Calculations at the PBE level with Quantum ESPRESSO 7.5 were used to find the biaxial strain in the (11-20) plane for which the effective hole mass of Li2TiMoO6 (R3) equals 2.039 mₑ to within 0.009 mₑ. The search is limited to the values -3, -1.5, 0 and +1.5 %, at which calculations can be performed.

At +1.5 %, a value of 2.218 mₑ was obtained.

The first run sat at the edge of the available settings and exceeded the target. The search therefore moved inward to 0 %, where the result was 2.121 mₑ.

A linear estimate from the previous two runs suggests -1.3 %. Accordingly, -1.5 % was chosen as the nearest available setting, yielding 2.080 mₑ.

A straight line through the last two runs reaches the target at about -3.0 %. The nearest available setting, -3 %, gave 2.038 mₑ.

This is within the tolerance, and the search was therefore ended.